The task is to find, among 13 crystals that contain oxygen, a crystal whose band gap is 0.749 eV to within 0.100 eV. I run PBE+D3 calculations in SIESTA 5.4.2 for one candidate after another. The table below gives the mean atomic mass of each candidate, which is known in advance.

```
candidate           mean atomic mass (u)
Lu2O3 (P-3m1)                       79.6
SiGe2SnO8 (P2)                      35.0
Li3AlGa2O6 (C2/m)                   23.6
LaBiS2O (P4/nmm)                    85.6
MgZnSiO4 (Imma)                     26.0
ZnPO3 (R3)                          28.9
Mg3Al2O6 (R3m)                      20.3
ZnCdSiO4 (Imma)                     38.6
LiBiO3 (R-3)                        52.8
Si2SnO6 (C2)                        30.1
CaCu2O2 (I4_1/amd)                  39.8
MgZnO2 (I-42d)                      30.4
LiAgO (I4/mmm)                      43.6
```

Earlier results on crystals that contain oxygen link a higher mean atomic mass to a smaller band gap in most cases, and I rely on that when picking candidates.

The first candidate is ZnCdSiO4. Its band gap comes out as 1.499 eV. Since the value is too high, I choose a crystal with a higher mean atomic mass, namely LiBiO3 at 52.8 u. Its result is 0.840 eV. This crystal meets the requirement, so no further candidates need to be checked.